Target electronic permittivity 2.7, tolerance 0.1, among 11 crystals of space group P4mm. Calculations one candidate at a time, PBEsol in VASP. Known minimum direct gap per candidate, taken from previous calculations:

```
candidate  minimum direct gap (eV)
Mg2ZrTiO6                     3.10
CsNbO3                        2.61
SrTiO3                        2.24
CsKHCl                        3.19
SrZrO3                        3.62
MgTiO3                        3.15
CsKIBr                        3.96
PbTiO3                        2.18
CaTiO3                        2.81
BaTiO3                        2.17
Ti2GePbO6                     2.46
```

For crystals of space group P4mm, minimum direct gap and electronic permittivity have mostly moved in opposite directions in earlier results: a larger minimum direct gap, a lower electronic permittivity. Candidates are picked accordingly. First candidate: PbTiO3, with an electronic permittivity of 7.2. A larger minimum direct gap should lower the result. Candidate CsKIBr (3.96 eV) gives 2.7. The target was 2.7, and this crystal meets it. Search stopped after two runs.